Finding the thickness of a film with (010) faces that gives MgCd2Te2Se (Cm) a chosen electron affinity

The question now is at which thickness of a film with (010) faces the electron affinity of MgCd2Te2Se (Cm) reaches 3.688 eV, to within 0.020 eV. I answer it with r2SCAN calculations in GPAW 26.7.0. Runs are possible at 4.5, 6.7, 9 and 11.2 Å, and at no other settings.

To start, I take 11.2 Å and get 3.735 eV. My first run used a setting at one end of the range, and the value came out too high. That leaves settings on one side only, so I try 9 Å next, which gives 3.675 eV. This is near enough to 3.688 eV, and the search is finished.